Searching crystals of space group R3m that contain fluorine for a given band gap

Among 9 crystals of space group R3m that contain fluorine, I searched for a band gap of 1.101 eV within 0.100 eV, running PBE in CP2K for one candidate at a time. Known volumes per atom from earlier calculations, per candidate:

| candidate | volume per atom (Å³) |
|---|---|
| Cs2GaTlBr3F3 | 30.0 |
| HfZnO2F2 | 11.3 |
| BaZrO2F2 | 15.4 |
| Cs2GaTlI3F3 | 37.2 |
| LiCuBrF | 18.4 |
| BaHfO2F2 | 15.0 |
| CaHfO2F2 | 12.5 |
| SrHfO2F2 | 13.6 |
| BaSnO2F2 | 15.8 |

In crystals of space group R3m that contain fluorine, the volume per atom and band gap have mostly moved in opposite directions in earlier results: a larger volume per atom, a smaller band gap. That is used to pick the next candidate. Starting with BaZrO2F2, the band gap comes out as 4.077 eV. That is above target. Next is Cs2GaTlI3F3, with a larger volume per atom of 37.2 Å³. Result: 1.072 eV. That is close enough to 1.101 eV to be within the tolerance, so this crystal is the one sought.